This search looks for the biaxial strain in the (100) plane at which TiNb2N3 (Immm) has a mean nearest-neighbour distance of 2.159 Å, within 0.003 Å. Each run uses r2SCAN+D3(BJ) in the unnamed plane-wave code. Runs are available only at -3, -1.5, 0, +1.5 and +3 %.

Run one is at 0 % and gives 2.130 Å. So far the result is too low. Because stretching a crystal usually moves its atoms apart, the search moved to +1.5 %. That run gave 2.147 Å. The last two runs, joined by a straight line, point to about +2.6 %. The next run is at +3 %, the nearest setting. It gives 2.158 Å. This is within the tolerance of the target, so the search stops.